The aim here is to find the strain along [100] under uniaxial stress for which Si13Ge3 (Cm) has a volume per atom of 20.379 Å³, within 0.020 Å³, using Tersoff calculations in LAMMPS. Runs are limited to -2, -1, 0, +1 and +2 %, and no intermediate settings are available.

A first calculation is made at 0 % and gives 20.485 Å³. So far the value is too high. It is known that stretching a crystal usually gives it more volume. The search therefore moves to -2 %, which gives 20.248 Å³. Drawing a straight line through the two most recent points gives about -0.9 % for the target. The closest setting we can use is -1 %, and it yields 20.366 Å³. With this, the target of 20.379 Å³ is met within the tolerance, and the search stops here.